# A target band gap among crystals of space group I-4m2

Which of 9 crystals of space group I-4m2 reaches a band gap of 3.39 eV, within 0.10 eV? HSE06 calculations in VASP 6.6.1 test one candidate at a time. The geometries used here were relaxed with r2SCAN beforehand. Below, the mean atomic mass of each candidate, known in advance.

| candidate | mean atomic mass (u) |
|---|---|
| Al2InAsP2 | 50.9 |
| Zn3Hg2Te5 | 123.5 |
| Cd3TeS2 | 88.2 |
| MgHg4Se5 | 122.2 |
| AlIn4P5 | 64.1 |
| AlIn2Sb3 | 103.7 |
| NbInO4 | 45.3 |
| In5Sb2As3 | 104.2 |
| TaAlSiGeO8 | 36.4 |

Earlier results for crystals of space group I-4m2 show that a higher mean atomic mass mostly goes with a smaller band gap, which guides the choice.

Cd3TeS2 comes first. Its band gap is 1.44 eV. Since the result falls short of the target, the next candidate is chosen with a lower mean atomic mass. This is Al2InAsP2, with a mean atomic mass of 50.9 u, and its calculation yields 2.20 eV. To go up, the next choice is TaAlSiGeO8, whose mean atomic mass of 36.4 u is lower. It gives 5.44 eV. Linear estimate: a mean atomic mass of about 45.6 u. Nearest remaining candidate NbInO4 (45.3 u), result 3.33 eV. With this result the search has found its crystal, after four runs.